Calculations with revTPSS in VASP 6.6.1, done for one candidate at a time, are used to find which of 9 crystals that contain tantalum has a band gap of 1.7 eV, within 0.1 eV. Geometries come from an earlier relaxation with PBEsol. Already available for all candidates is the mean atomic mass, listed here.

| candidate | mean atomic mass (u) |
|---|---|
| LaTaO4 (Cmc2_1) | 64 |
| DyTaO4 (P2/c) | 68 |
| TaWO3 (Cm) | 83 |
| MgTa2O6 (P4_2/mnm) | 54 |
| TiTa3 (R-3m) | 148 |
| TaNbMo2 (Cmmm) | 116 |
| Li2TaNbO6 (R3) | 38 |
| K2TaNbO6 (Pm) | 45 |
| Na2TaNbO6 (P4/mmm) | 42 |

Since earlier results for crystals that contain tantalum show a smaller band gap mostly where the mean atomic mass is higher, the candidates are chosen with this in mind. The first candidate is TaNbMo2, with a band gap of 0.0 eV. The next candidate, DyTaO4, has a lower mean atomic mass (68 u), as the last result was too low. It gives 0.6 eV. For Na2TaNbO6, chosen for its lower mean atomic mass of 42 u after a result that was too low, the calculation gives 1.7 eV. This is the crystal that was looked for, and the search ends here.